## Finding the pressure that gives MoC (WC type) a chosen elastic constant C33

The question is which pressure brings the elastic constant C33 of MoC (WC type) to 917.2 GPa, within 3.0 GPa. Calculations with PBEsol in VASP 6.6.1 answer it. Runs are possible only at 0, 2.5, 5 and 10 GPa.

The search starts at 0 GPa. The result is 897.5 GPa.
The first setting lay at the edge of the range. The resulting value was too low. The search could only continue in one direction. It continued with 2.5 GPa. The value there is 915.2 GPa.
This matches the target within the tolerance. The search ends here.